### Adjusting strain along [001] under uniaxial stress to reach a target volume per atom in TiPdSi2 (Pmn2_1)

This search finds the strain along [001] under uniaxial stress that brings the volume per atom of TiPdSi2 (Pmn2_1) to 14.231 Å³, with a tolerance of 0.005 Å³. All runs were done with PET-MAD-S 1.6 in UPET. Only the settings -1, -0.5, 0, +0.5 and +1 % can be used here, so any value in between has to be judged from these runs.

Run 1 is at 0 % and yields 14.268 Å³.
The current value is too high, and stretching a crystal usually gives it more volume. This points to −1 % as the next setting. The run gives 14.229 Å³.
This is acceptably close to the target of 14.231 Å³, so the search is complete.
By interpolation between the runs, the value would hit 14.231 Å³ exactly at roughly −0.949 %.